The question for this part of the work was which of 9 crystals of space group Fm-3m reaches an effective hole mass of 0.431 mₑ, within 0.030 mₑ. We answered it with PBEsol calculations in the unnamed plane-wave code, one candidate after another. Earlier calculations have already given the band gap for every candidate, and these values are collected in the following table.

```json
[
  {"candidate": "LaNbSn2O6", "band gap (eV)": 1.2},
  {"candidate": "Tl2SiF6", "band gap (eV)": 4.8},
  {"candidate": "Sr2HfPbO6", "band gap (eV)": 2.6},
  {"candidate": "Sr2HfGeO6", "band gap (eV)": 4.6},
  {"candidate": "Cs2LiSbI6", "band gap (eV)": 1.7},
  {"candidate": "LiRePb2O6", "band gap (eV)": 1.2},
  {"candidate": "PaBa2LaO6", "band gap (eV)": 3.4},
  {"candidate": "TiSnPb2O6", "band gap (eV)": 2.6},
  {"candidate": "Sr2HfSnO6", "band gap (eV)": 4.0}
]
```

Among crystals of space group Fm-3m, a larger band gap has generally gone together with a larger effective hole mass in earlier results, so the search was steered accordingly.

Our starting point was PaBa2LaO6, for which the calculation gave 0.806 mₑ. That was higher than wanted, so the search continued with Cs2LiSbI6, which has a smaller band gap at 1.7 eV. Its result was 0.894 mₑ. The result for Cs2LiSbI6 moved away from the target, contrary to the rule of thumb, so the band gap is evidently not all that counts. We continued the search from there. With the value above the target, we moved to LaNbSn2O6, whose band gap of 1.2 eV is smaller, and found 0.457 mₑ. The search therefore stopped with this crystal as the one being looked for.